Searching among gallium-doped crystals for a given maximum gap near the Fermi level

Calculations with r2SCAN, carried out in GPAW for one candidate after another, are used to find which of 10 gallium-doped crystals has a maximum gap near the Fermi level of 2.334 eV within 0.080 eV.

Each candidate has a change in volume per atom known from earlier calculations. These values appear in the following table.

| candidate | crystal structure | defect | change in volume (%) |
|---|---|---|---|
| Si3Ge | P-4m2 | Ga-doped, cell of 32 atoms | 0.531 |
| AlF3 | R-3c | Ga-doped, cell of 32 atoms | 1.183 |
| SiGe5 | C2/m | Ga-doped, cell of 24 atoms | 0.173 |
| HfSiC2 | R3m | Ga-doped, cell of 28 atoms | 1.266 |
| GeC | P3m1 | Ga-doped, cell of 30 atoms | 0.475 |
| Ru4Si3Ge | R3 | Ga-doped, cell of 32 atoms | -0.116 |
| SiSn | zinc blende | Ga-doped, cell of 32 atoms | -1.359 |
| Si2GeSn | R3m | Ga-doped, cell of 28 atoms | -1.716 |
| CdAs2 | I4_122 | Ga-doped, cell of 24 atoms | -0.683 |
| SiC | P6_3mc | Ga-doped, cell of 32 atoms | 1.357 |

Earlier results for gallium-doped crystals show that those with a larger change in volume per atom mostly have a larger maximum gap near the Fermi level. This trend guides the choice of candidates. A first calculation, for Ga-doped GeC, yields a maximum gap near the Fermi level of 2.049 eV. Since the value falls short of the target, the search moves to Ga-doped Si3Ge, whose change in volume per atom of 0.531 % is larger. Its result is 0.496 eV. With Ga-doped Si3Ge, the result departs from the target rather than approaching it. This shows that the change in volume per atom is not all that matters, and the search continues. With the last value too low, Ga-doped SiC is taken next, as its change in volume per atom (1.357 %) is larger. The calculation yields 2.329 eV. With this result inside the tolerance, the search among the crystals stops here.